# A search among crystals of space group R-3m for a wanted value of volume per atom

Which of the 11 crystals of space group R-3m has a volume per atom within 0.7 Å³ of 17.3 Å³? I calculated the candidates in turn with PBE+D3(BJ), using the unnamed code.

Below, the candidates are listed with their mean atomic mass, known in advance.

| candidate | mean atomic mass (u) |
|---|---|
| InSb | 118 |
| MoS2 | 53 |
| HfCl2 | 83 |
| C4F | 13 |
| CoO | 37 |
| Sn2SeO | 83 |
| Cs2Mo2PbO8 | 61 |
| As | 75 |
| Bi2Te3 | 160 |
| PbO2 | 80 |
| P | 31 |

As a guide, earlier results for crystals of space group R-3m suggest that a higher mean atomic mass usually goes with a larger volume per atom, and candidates are chosen on that basis.

The first candidate is C4F, with a calculated volume per atom of 7.7 Å³. Since the result is below the target, I chose a crystal with a higher mean atomic mass, namely Cs2Mo2PbO8 (61 u), which gave 19.4 Å³. A linear estimate from the last two results points to a mean atomic mass near 52 u. The closest remaining candidate is MoS2, at 53 u, which gives 16.9 Å³. That matches the target of 17.3 Å³, so this crystal is the one looked for.